We ask at which strain along [1-100] under uniaxial stress the mean nearest-neighbour distance of W3MoSe6S2 (P3m1) reaches 2.4780 Å, within 0.0010 Å, and answer with PBE+D3(BJ) calculations in VASP 6.6.1. Runs are available at -3, -2, -1 and 0 % and at no other setting.

The first run, at -3 %, gives 2.4709 Å.

It is known that stretching a crystal usually moves its atoms apart. As the present result is too low, the search continues with -2 % and finds 2.4780 Å. With this the search reaches 2.4780 Å within the tolerance and stops.